The aim is the pressure at which N2O (Pnma) has a lattice parameter b of 5.656 Å (tolerance 0.030 Å). Runs were done with PBEsol+D3(BJ) in Quantum ESPRESSO. There are no runs outside 0, 1, 2 and 4 GPa, so intermediate settings cannot be checked.

At 4 GPa the result is 5.020 Å. Current result: too low. Pressure usually shortens the lattice parameters, so the correction points one way, and 2 GPa is the next run. It gives 5.203 Å. That step went the right way but not far enough, so next is 0 GPa: 5.649 Å. This meets the target within the tolerance. Total: three runs.